Volume per atom of CdPbSeS (P3m1) as a function of strain along [11-20] under uniaxial stress

The question addressed here is at which strain along [11-20] under uniaxial stress the volume per atom of CdPbSeS (P3m1) comes to 25.371 Å³ within 0.009 Å³. Calculations with PBE in GPAW provide the answer. Calculations are available only at the settings -1, -0.5, 0, +0.5 and +1 %.

The opening run is made at +1 % and gives 25.548 Å³. The value obtained so far is too high. Since stretching a crystal usually gives it more volume, the next run uses +0.5 %, which gives 25.504 Å³. The last two runs, joined by a straight line, point to roughly -1.01 %. At -1 %, the closest setting that can be used, the result is 25.377 Å³. This is within the tolerance, and the search ends after three runs.

In the order in which they were performed, the runs are as follows.

| strain (%) | volume per atom (Å³) |
|---|---|
| 1 | 25.548 |
| 0.5 | 25.504 |
| -1 | 25.377 |